In this section, the pressure was sought at which the maximum zone-centre phonon frequency without LO shift of Zn3HgS4 (Pm) reached 376.6 cm⁻¹ to within 2.0 cm⁻¹. The runs were made with PBEsol in VASP. Only the settings 0, 1.5, 3, 4.5 and 6 GPa were open to calculation.

A first run was made at 0 GPa. It gave 340.2 cm⁻¹. The opening run sat at the limit of the available settings and fell short of the target. With every remaining setting lying on one side, 3 GPa followed and gave 359.0 cm⁻¹. A linear estimate from the last two runs placed the target near 5.8 GPa. The run was made at the nearest available setting, 6 GPa, and gave 376.0 cm⁻¹. It fell within the tolerance, so the search stopped at this point.